A target ionisation energy among films with (100) faces

An ionisation energy of 5.708 eV, within 0.100 eV, is wanted from one of 17 films with (100) faces. Calculations with revPBE in SIESTA 5.4.2 test the candidates one after another. The structures were relaxed beforehand with PBEsol. Earlier calculations give the band gap of each candidate:

```
candidate        crystal structure                     film  band gap (eV)
NaLiAsPN4(100)                 I-4                   12.4 Å            1.2
HfO2(100)                 P4_2/nmc                    3.6 Å            4.0
Mg2CdO3(100)                  C2/m                   13.2 Å            1.9
Ga2O3(100)                    C2/m                   11.9 Å            2.3
Mg2SiSnN4(100)                 I-4                   11.8 Å            0.2
ZnBeGeSnP4(100)                I-4                   13.5 Å            0.2
ZrO2(100)                   P2_1/c                   10.1 Å            3.5
MgGeO3(100)                   C2/m                   18.5 Å            3.0
InHO2(100)                  Pmn2_1                    8.2 Å            1.6
BaScIO2(100)                  Cmcm                   12.1 Å            1.8
In5Bi2P3(100)                I-4m2                    8.8 Å            0.3
Si2GeC(100)                 Pmn2_1                   10.1 Å            0.3
Zr2SeO3(100)                     –  10 Å, Se at the surface            0.7
ZrTiO4(100)                   C2/m                   10.1 Å            2.0
Pb4TeSe3(100)                 C2/m                   21.4 Å            0.7
TiWO4(100)                    Imm2                    8.0 Å            0.2
Zr2SO3(100)                      –   10 Å, S at the surface            1.4
```

Among films with (100) faces, those with a larger band gap mostly have a higher ionisation energy, according to earlier results. The search follows this.

TiWO4(100) is tried first. Its ionisation energy is 3.140 eV.

This lies below the target. We move to a larger band gap and pick MgGeO3(100) (3.0 eV). It gives 7.650 eV.

With a straight line through the last two results, we expect the target near a band gap of 1.8 eV. We take BaScIO2(100) (1.8 eV) and get 5.640 eV.

The target was 5.708 eV, and this crystal meets it. We stop after three runs.